Using HSE06 in the unnamed code, we calculate the Fermi velocity of 9 crystals of three elements one by one until a value of 4.11 ×10⁵ m/s, within 0.10 ×10⁵ m/s, is found. The crystal structures had been relaxed with r2SCAN before these calculations.

The candidates and their known mean atomic mass are as follows.

| candidate | structure | mean atomic mass (u) |
|---|---|---|
| VMoN2 | P-6m2 | 43.73 |
| VSiC2 | R3m | 25.76 |
| TiPd2Sn | Heusler | 94.85 |
| ScPd2Sn | Heusler | 94.13 |
| WSiC2 | R3m | 58.99 |
| NbSiC2 | R3m | 36.25 |
| MoSiC2 | R3m | 37.01 |
| ZrTiN2 | P-6m2 | 41.78 |
| LuPd2Sn | Heusler | 126.63 |

Earlier results for crystals of three elements link a higher mean atomic mass to a higher Fermi velocity in most cases, and the candidates are chosen accordingly.

ZrTiN2 is calculated first and gives a Fermi velocity of 5.88 ×10⁵ m/s.

The value is too high. We therefore turn to VSiC2, whose mean atomic mass is lower at 25.76 u, and obtain 3.69 ×10⁵ m/s.

A straight line through the last two results puts the target at a mean atomic mass of about 28.83 u. Of the remaining candidates, NbSiC2 comes nearest (36.25 u), and it gives 3.93 ×10⁵ m/s.

Since the result falls short of the target, the next candidate has a higher mean atomic mass. This is MoSiC2 (37.01 u), which gives 4.13 ×10⁵ m/s.

This crystal meets the target, and no further candidates are examined.